The aim is to find which of 12 crystals that contain aluminium has a Young's modulus of 105.3 GPa, to within 6.0 GPa. The Young's modulus is calculated for one candidate at a time with LAK in VASP.

The candidates and their formation energy, as obtained in earlier calculations, are tabulated below.

\begin{tabular}{lrr}
\hline
candidate & structure & formation energy (eV/atom) \\
\hline
AlSb & zinc blende & -0.25 \\
AlInAs2 & P-4m2 & -0.50 \\
Al4As3P & P-43m & -0.62 \\
Al4SbAs3 & Pmm2 & -0.47 \\
AlP & wurtzite & -0.75 \\
YScAlN3 & P3m1 & -1.59 \\
Al4As3P & Pmm2 & -0.62 \\
Al4SbAs3 & P-43m & -0.46 \\
Al4AsP3 & P-43m & -0.71 \\
Al3Sb2As & P3m1 & -0.31 \\
AlP & zinc blende & -0.76 \\
AlNi & CsCl type & -0.62 \\
\hline
\end{tabular}

Among crystals that contain aluminium, a higher formation energy has mostly gone with a lower Young's modulus in earlier results. This trend is used to choose which candidate to try.

A first calculation, for AlP (wurtzite), returns 137.3 GPa.

The result lies above the target. The next choice, Al4As3P (P-43m), has a higher formation energy of −0.62 eV/atom and gives 124.3 GPa.

Linear estimate from the last two results: formation energy about −0.43 eV/atom. Closest remaining candidate: Al4SbAs3 (P-43m), at −0.46 eV/atom. Result: 107.2 GPa.

That matches the target of 105.3 GPa to within tolerance, so this crystal is the one sought, found after three runs.